I want to find the pressure at which AlAgSeO (Pmm2) has a lattice parameter c of 6.0834 Å, within 0.0100 Å. For this I use PBE+D3(BJ) in VASP 6.6.1. For this question I work with the settings 0, 0.5, 1, 1.5 and 2 GPa only, because those are the ones at which a run can be done.

To start, I take 0 GPa and get 6.3134 Å. I have a value that is too high. Because pressure usually shortens the lattice parameters, the next setting to try is 1 GPa, and it yields 6.1498 Å. If the value changed linearly, the target would be reached at about 1.41 GPa. The closest available setting is 1.5 GPa. It gives 6.1198 Å. A straight line through the last two runs reaches the target at about 2.11 GPa. The nearest setting available is 2 GPa, which gives 6.0863 Å. The result lies within the tolerance of the target, so I am done after four runs.